Using VASP with PBE, we search for the share of O replaced by S at which the lattice parameter a of Ba3Sr3Pb2O2 (P-4m2) equals 5.888 Å to within 0.030 Å. For this question, results are available only for 0, 25, 50, 75 and 100 %.

At 75 %, the first calculation yields 5.790 Å. That lies below the target. To see which direction helps, we add a run at 100 %, and obtain 5.909 Å. This is within the tolerance, so the search ends here. An interpolation between the runs places 5.888 Å exactly at about 95.6 %.